# The pressure needed for a given density of Au2IO3 (R-3m)

To find the pressure at which Au2IO3 (R-3m) has a density of 10.790 g/cm³ within 0.070 g/cm³, runs at several settings are calculated with PET-OMAD-S in UPET 0.3.1. Calculations are available only at 0, 4, 8 and 12 GPa.

A first run at 0 GPa yields 9.308 g/cm³. So far the value is too low. It is known that pressure raises the density, and this points to 4 GPa as the next setting. The calculation there gives 9.829 g/cm³.

A linear estimate from the two latest runs gives about 11.4 GPa. Running at 12 GPa, the closest available setting, yields 10.745 g/cm³. This meets the target of 10.790 g/cm³ within the tolerance, which ends the search.

The table below lists all of these runs in the order in which they were made.

| pressure (GPa) | density (g/cm³) |
|---|---|
| 0 | 9.308 |
| 4 | 9.829 |
| 12 | 10.745 |